# A target mean nearest-neighbour distance among crystals that contain sulfur

The workflow calculates the mean nearest-neighbour distance of 8 crystals that contain sulfur, one at a time. It stops when a result lies within 0.0080 Å of 2.4006 Å. The calculations use PBEsol in VASP. The table below gives the known mean atomic mass of each candidate.

<table>
<tr><th>candidate</th><th>structure</th><th>mean atomic mass (u)</th></tr>
<tr><td>Mg3Zn2Se2S3</td><td>R3m</td><td>46</td></tr>
<tr><td>In2Cu2Te3S</td><td>C2</td><td>96</td></tr>
<tr><td>Mg4TeSeS2</td><td>Cm</td><td>46</td></tr>
<tr><td>NaCu4S4</td><td>P-3m1</td><td>45</td></tr>
<tr><td>Mg3Hg2Te3S2</td><td>Cm</td><td>92</td></tr>
<tr><td>InAgSeS</td><td>Cc</td><td>83</td></tr>
<tr><td>Cd5TeSe2S2</td><td>R3m</td><td>91</td></tr>
<tr><td>Ga2CuAgTe2S2</td><td>C2</td><td>79</td></tr>
</table>

Earlier results for crystals that contain sulfur show that those with a higher mean atomic mass mostly have a larger mean nearest-neighbour distance. This guides the choice of candidates.

1. The first candidate is Cd5TeSe2S2. Its mean nearest-neighbour distance comes out as 2.5959 Å.
2. The value is too high. Mg3Zn2Se2S3 is calculated next, because its mean atomic mass of 46 u is lower. The result is 2.3955 Å.

This crystal is the one that was looked for. The search ends here.